# Screening of crystals that contain zirconium for a given effective hole mass

We screen 11 crystals that contain zirconium for an effective hole mass of 3.2 mₑ, with a tolerance of 0.1 mₑ. Each calculation uses PBE in the unnamed plane-wave code and treats a single candidate. The following table lists the minimum direct gap of every candidate from earlier calculations.

```
candidate	minimum direct gap (eV)
Mg3ZrSn2O9 (P-3m1)	1.590
NaLaZr2O6 (Cm)	3.783
LiYZr2O6 (Amm2)	3.942
NaYZr2O6 (Amm2)	3.872
ZrHfTi2O8 (Pmmm)	1.914
ZrSiO4 (Cmmm)	1.423
ZrPtSn (half-Heusler)	1.595
SrZrAg2Te4 (Cmm2)	1.360
Zr3HfSe8 (I-42m)	0.739
MgZr4ZnO10 (Amm2)	4.413
KYZr2O6 (Amm2)	4.161
```

Among crystals that contain zirconium, those with a larger minimum direct gap mostly have a larger effective hole mass, according to earlier results. The search uses this trend.

1. We start with NaLaZr2O6, which gives 1.5 mₑ.
2. This falls short of the target. The next candidate has a larger minimum direct gap. We choose KYZr2O6, with 4.161 eV, which yields 1.7 mₑ.
3. The value lies below the target, so we move to a larger minimum direct gap. MgZr4ZnO10 has 4.413 eV and gives 3.2 mₑ.

The search is complete after three runs, as this crystal meets the target within the tolerance.